The band gap of In2SiGeO7 (Cm) should come to 2.39 eV, within 0.02 eV. The question is which biaxial strain in the (001) plane achieves this. Runs with PBEsol in VASP are used to find out. Only 0, +1.2, +2.4 and +3.6 % can be used. Other settings are not available for runs.

The search starts at +3.6 %. The result is 2.08 eV. The first run used the setting at one end of the range. Its value was too low. Only settings on one side remain. The next run uses +1.2 %. It gives 2.34 eV. The last step went the right way. It did not go far enough. The next run is at 0 %. It gives 2.46 eV. No available setting reaches 2.39 eV within the tolerance. The target lies between the results of 0 % and +1.2 %, which are neighbours. Of these, +1.2 % is closer, at 2.34 eV. The line joining the two results meets the target at about +0.7 %.